Calculations with SevenNet-0 in SevenNet were used to find the pressure giving CoNiRuSi6 (P3m1) a volume per atom of 13.39 Å³, within 0.05 Å³. Runs were possible only at the following settings: 0, 5, 10 and 15 GPa.

The first run, at 10 GPa, gave 13.07 Å³. The next setting, 0 GPa, was chosen on the side indicated by the fact that pressure lowers the volume per atom, as the value so far was too low. It gave 13.80 Å³. The last two runs, joined by a straight line, met the target near 5.6 GPa. The next run used 5 GPa, as near as was available, and gave 13.41 Å³. This met the target of 13.39 Å³: at 5 GPa, the value was 13.41 Å³, after three runs.